Among 10 crystals that contain arsenic, we look for one with a formation energy of −0.298 eV/atom ± 0.050 eV/atom. Candidates are calculated one by one with SevenNet-0 in SevenNet. Known volumes per atom from earlier calculations, one per candidate:

<table>
<tr><th>candidate</th><th>volume per atom (Å³)</th></tr>
<tr><td>LuAsS4 (I4_1/amd)</td><td>24.596</td></tr>
<tr><td>Al3Sb2As (P3m1)</td><td>27.832</td></tr>
<tr><td>GaIn2Sb2As (P3m1)</td><td>32.051</td></tr>
<tr><td>KMgZn3AsO3 (Amm2)</td><td>17.956</td></tr>
<tr><td>AlAsO4 (P3_121)</td><td>14.500</td></tr>
<tr><td>GaIn4As5 (Imm2)</td><td>28.424</td></tr>
<tr><td>Al5SbAs2P2 (R3m)</td><td>23.390</td></tr>
<tr><td>Y2TaAs3O (Immm)</td><td>21.691</td></tr>
<tr><td>Ga3InSb2As2 (Cmm2)</td><td>28.291</td></tr>
<tr><td>CaInAsO (P6_3mc)</td><td>22.178</td></tr>
</table>

Among crystals that contain arsenic, a larger volume per atom has mostly gone with a higher formation energy in earlier results, and the search uses this.

Al5SbAs2P2 is calculated first and gives −0.462 eV/atom. This is too low, so the next candidate has a larger volume per atom: LuAsS4, at 24.596 Å³. It gives −0.747 eV/atom. Contrary to what its volume per atom suggests, the value for LuAsS4 moved away from the target. Factors other than the volume per atom matter, and the search goes on. Since the value falls short of the target, we pick Ga3InSb2As2, with a larger volume per atom of 28.291 Å³. Its result is −0.204 eV/atom. Drawing a straight line through the last two points gives a volume per atom of about 27.651 Å³ for the target. Al3Sb2As, with 27.832 Å³, is the nearest remaining candidate and gives −0.268 eV/atom. With this result, the crystal fits the target of −0.298 eV/atom, and no further candidates are needed. The search took four runs.